**Picking one of the crystals that contain calcium by its elastic constant C13**

Question: which of 12 crystals that contain calcium reaches an elastic constant C13 of 70.44 GPa, within 3.00 GPa? Candidates are taken one by one and calculated with PBEsol in VASP. The table below collects the formation energy for every candidate, as found in earlier calculations.

```json
[
  {"candidate": "Ca2BrN (R-3m)", "formation energy (eV/atom)": -1.56},
  {"candidate": "Ca2TiSnO6 (P4/mmm)", "formation energy (eV/atom)": -2.69},
  {"candidate": "Ca2TaAlO6 (P4/mmm)", "formation energy (eV/atom)": -3.11},
  {"candidate": "BaCaF4 (R-3m)", "formation energy (eV/atom)": -3.86},
  {"candidate": "CaPb2Sb2 (P-3m1)", "formation energy (eV/atom)": -0.28},
  {"candidate": "CaMoN2 (P6_3/mmc)", "formation energy (eV/atom)": -1.12},
  {"candidate": "CaAgTeF (P4/nmm)", "formation energy (eV/atom)": -1.89},
  {"candidate": "CaZnC2O6 (R-3)", "formation energy (eV/atom)": -1.93},
  {"candidate": "SrCa2Te3 (P-3m1)", "formation energy (eV/atom)": -1.68},
  {"candidate": "Ca3Ag3As2P (P-62m)", "formation energy (eV/atom)": -0.81},
  {"candidate": "CaSn2Sb2 (P-3m1)", "formation energy (eV/atom)": -0.26},
  {"candidate": "CaAuAs (P6_3mc)", "formation energy (eV/atom)": -0.89}
]
```

The choice is guided by a trend seen earlier for crystals that contain calcium. Those with a higher formation energy mostly show a lower elastic constant C13.

For CaSn2Sb2, the first candidate, the result is 14.88 GPa.

Below the target. Next is CaZnC2O6, with a formation energy of −1.93 eV/atom, which is lower. The calculation gives 69.89 GPa.

Since this lies within the tolerance, the search ends with this crystal.